## Finding a target minimum direct gap within crystals of space group I4/mmm that contain oxygen

Here I try to find, out of 9 crystals of space group I4/mmm that contain oxygen, one whose minimum direct gap is 2.28 eV within 0.05 eV. Each candidate is calculated separately with PBE in CP2K 2026.2. From earlier calculations, I already have the volume per atom for every candidate:

| candidate | volume per atom (Å³) |
|---|---|
| KLiO | 20.3 |
| Sr4Sb2O | 31.5 |
| CsAgO | 29.0 |
| Sr2SnO4 | 15.7 |
| Sc2SO2 | 14.3 |
| Ca4Sb2O | 26.2 |
| La2MgO4 | 14.0 |
| Na2HgO2 | 16.2 |
| Ba2HfO4 | 17.1 |

My choice was guided by earlier results for crystals of space group I4/mmm that contain oxygen. In these, a larger volume per atom mostly comes with a smaller minimum direct gap.

My first calculation is for La2MgO4 and gives 2.57 eV. To bring the value down, I pick Na2HgO2, with a larger volume per atom (16.2 Å³), and get 1.83 eV. A linear estimate from the last two results points to a volume per atom near 14.9 Å³. The closest remaining candidate is Sc2SO2, at 14.3 Å³, which gives 2.27 eV. This crystal meets the target of 2.28 eV, which ends the search.